We determine the biaxial strain in the (001) plane for which the mean nearest-neighbour distance of VIrSi2 (Pmc2_1) comes to 2.3405 Å, within 0.0020 Å, by a sequence of calculations with PET-MAD-S 1.6 in UPET 0.3.1. At settings other than -3, -2, -1 and 0 %, no runs could be done.

A first run is made at 0 %. It gives 2.3895 Å. It is known that stretching a crystal usually moves its atoms apart. With the current value too high, the search therefore moves to -1 %, where the result is 2.3721 Å.

A straight line through the last two runs reaches the target at about -2.8 %. The nearest available setting is -3 %, which gives 2.3409 Å. Since this value satisfies the tolerance, the search terminates after three runs.